Calculations with MACE-MPA-0+D3(BJ) in MACE were run one candidate at a time to find which of 14 crystals that contain lead gives an elastic constant C33 of 50.3 GPa within 10.0 GPa.

The mean nearest-neighbour distance of each candidate was already known from earlier calculations and is listed below.

| candidate | mean nearest-neighbour distance (Å) |
|---|---|
| YGaPbO4 (I4mm) | 2.08 |
| Si3Ge6SnPb2 (P31m) | 2.50 |
| CsRbPb2Br6 (P4/mmm) | 3.20 |
| ZrSiGePbO8 (I-4) | 1.81 |
| TiPbSeO2 (P4/mmm) | 2.27 |
| HfAl2PbO6 (P4/mmm) | 1.99 |
| ZrPbBi2O6 (R3) | 2.21 |
| Sr2HfPbO6 (P4/m) | 2.19 |
| ZnPb3O4 (P4mm) | 2.23 |
| BaSr2Ti4PbO12 (P4/mmm) | 2.13 |
| Ba2ZrPbO6 (P4/mmm) | 2.29 |
| Cs2BaPbCl6 (P4/mmm) | 3.12 |
| PbGeO3 (R32) | 2.04 |
| SnPbBi2O6 (R3) | 2.20 |

Among crystals that contain lead, earlier data showed mean nearest-neighbour distance and elastic constant C33 mostly moving in opposite directions: a larger mean nearest-neighbour distance usually meant a lower elastic constant C33. Candidates were picked accordingly. A first calculation for ZrPbBi2O6 returned 65.8 GPa. With the result too high, the search moved to a larger mean nearest-neighbour distance: TiPbSeO2 (2.27 Å), which gave 176.3 GPa. TiPbSeO2 did not follow the rule of thumb: its result moved away from the target. The mean nearest-neighbour distance alone was therefore not decisive, and further candidates were calculated. To bring the value down, a larger mean nearest-neighbour distance was needed. Si3Ge6SnPb2, at 2.50 Å, was calculated and returned 126.6 GPa. Too high. The next candidate, Cs2BaPbCl6, had a larger mean nearest-neighbour distance (3.12 Å) and gave 52.0 GPa. This crystal fulfilled the target, 50.3 GPa, and the search ended after four runs.